### Tuning the density of Ga2SiTe (P3m1) by biaxial strain in the (0001) plane

For Ga2SiTe (P3m1), the biaxial strain in the (0001) plane is sought at which the density equals 4.88 g/cm³ to within 0.01 g/cm³. The runs use PBE+D3(BJ) in VASP 6.6.1. Calculations can be done at -1, 0, +1 and +2 % and at no other setting.

The first value, obtained at 0 %, is 4.79 g/cm³. It is known that stretching a crystal usually lowers its density. With the current value too low, the search continues at -1 %, which yields 4.88 g/cm³. With this value the target of 4.88 g/cm³ is met, and no further run is needed.